The question to be answered is which of 15 crystals of three elements has a density of 11.235 g/cm³, within 0.300 g/cm³. The density is calculated for one candidate at a time with PET-OMat-S in UPET 0.3.1.

For all candidates, the mean atomic mass is known in advance. The values are as follows.

```
candidate  structure  mean atomic mass (u)
GaCo3N         Pm-3m                  52.1
FeNi2B3         C2/m                  34.3
Bi2SbSe3       P-3m1                 129.4
Ca2CuS3          P-6                  40.0
Al2NiCu          R3m                  44.1
GaAlN2         I-42d                  31.2
MnFe3Ni4      I4/mmm                  57.2
Al2CoCu          R3m                  44.1
Ir2SiGe       P4/mmm                 121.3
TiTa2Si2      P4/mbm                  93.2
HfSiN2         P-6m2                  58.6
TiAl2Ni3       P-3m1                  46.3
In3B5N8           C2                  31.9
Cu4AgPt           Cm                  92.9
La5Si5I3        C2/m                  93.5
```

Earlier results for crystals of three elements show a tendency for a higher mean atomic mass to go with a higher density, and this tendency guides the search.

1. The first candidate is Ir2SiGe, and its density is found to be 13.937 g/cm³.
2. The value lies above the target. A candidate with a lower mean atomic mass is therefore needed, and Cu4AgPt, with 92.9 u, is calculated, giving 11.403 g/cm³.

The crystal sought has thus been found, after two runs.